## The band gap across crystals that contain antimony: a search for a set value

The aim is to identify, among 9 crystals that contain antimony, a crystal whose band gap is 1.929 eV within 0.060 eV. Candidates are calculated sequentially with PBEsol+D3(BJ), using SIESTA 5.4.2.

Earlier calculations give the following values of volume per atom for the candidates.

```
candidate          volume per atom (Å³)
SbO2 (C2/c)                        12.5
Al4InSb2As3 (Cm)                   26.0
Al3In2Sb2As3 (Cm)                  27.0
GaAlSb2 (P-4m2)                    28.5
GaHgSbSe (R3m)                     27.6
AlGa3Sb4 (Cm)                      28.3
KMgSb (P4/nmm)                     29.4
Al7Sb4P3 (Imm2)                    24.8
GaInSb2 (P3m1)                     31.0
```

Earlier results show that for crystals that contain antimony the band gap is mostly smaller when the volume per atom is larger. The choice of candidates follows this trend.

For the first candidate, GaInSb2, the band gap comes out as 0.000 eV.

This is below the target, so a crystal with a smaller volume per atom is taken next: SbO2, with a volume per atom of 12.5 Å³. It gives 1.961 eV.

With this result the target of 1.929 eV is met within the tolerance, and the search among the crystals ends here.